## Setting the in-plane stress of Al3Ga2In3P8 (Cm) by biaxial strain in the (001) plane

For Al3Ga2In3P8 (Cm), the biaxial strain in the (001) plane is varied until the in-plane stress equals 1.304 GPa within 0.200 GPa. Each run is a PET-MAD-S 1.6 calculation in UPET 0.3.1. The accessible settings are limited to -1.5, -0.75, +0.75 and +1.5 %.

A first calculation at +1.5 % returns 2.270 GPa.

The current value is too high. Since more stretching needs more tensile stress, the next run uses −0.75 %. It gives −1.071 GPa.

Drawing a straight line through the last two points puts the target near +0.85 %. The run at +0.75 %, the closest available setting, gives 1.198 GPa.

The target of 1.304 GPa is met within tolerance, and the search stops here.